# Solution: a crystal among crystals of three elements with a set transverse speed of sound

Which of 9 crystals of three elements has a transverse speed of sound of 2.10 km/s, within 0.08 km/s? The transverse speed of sound is calculated with SevenNet-0 in SevenNet 0.13.0, one candidate at a time. The volume per atom of the candidates, from earlier calculations, is as follows.

| candidate | volume per atom (Å³) |
|---|---|
| Ti6CN5 (C2/m) | 9.688 |
| CaRuO3 (cubic perovskite) | 12.173 |
| Fe8CoNi3 (P-3m1) | 10.393 |
| VMo7N8 (P3m1) | 10.108 |
| TaNbO4 (P2_1/c) | 12.153 |
| Co3NiCu (R3m) | 11.112 |
| MgMnSe2 (Fd-3m) | 20.745 |
| Ni2Pt3Ru (C2/m) | 13.823 |
| TiSn3Te8 (R-3m) | 33.572 |

The choice is guided by earlier results for crystals of three elements, in which a larger volume per atom mostly comes with a lower transverse speed of sound.

The first candidate is TaNbO4, with a transverse speed of sound of 2.94 km/s.

Too high. A larger volume per atom should help, so the next candidate is Ni2Pt3Ru, with a volume per atom of 13.823 Å³. It gives 1.88 km/s.

From a straight line through the two latest results, we expect the target near a volume per atom of 13.476 Å³. The nearest remaining candidate is CaRuO3, with 12.173 Å³, which gives 2.82 km/s.

We can now state the result of the search. Based on what has been computed and on the rule that directed the choices, the volume per atom we are looking for lies between 12.173 Å³ and 13.823 Å³. No untried candidate falls within these limits. The closest result remains that of Ni2Pt3Ru, at 1.88 km/s.